We look for the biaxial strain in the (001) plane at which Ge4TeSeS2 (Pm) has a density of 4.81 g/cm³. A result within 0.02 g/cm³ of this counts as a match. All runs use rev-vdW-DF2 in VASP 6.6.1. Before we look for an answer, keep in mind that calculations can only be run at a fixed set of settings, namely -2, -1, 0, +1 and +2 %.

As a starting point we choose 0 %, and the calculation gives 4.95 g/cm³.
Let us use what we know from physics. The current value is too high, and stretching a crystal usually lowers its density. That points us toward +1 %, and the calculation gives 4.88 g/cm³.
The last two runs define a straight line, and that line reaches the target near +2.0 %. The closest setting on offer is +2 %. It gives 4.81 g/cm³.
We have reached 4.81 g/cm³ within the tolerance, and the search ends here.

Here is a summary of each run in this example, in the same order as they were carried out.

| strain (%) | density (g/cm³) |
|---|---|
| 0 | 4.95 |
| 1 | 4.88 |
| 2 | 4.81 |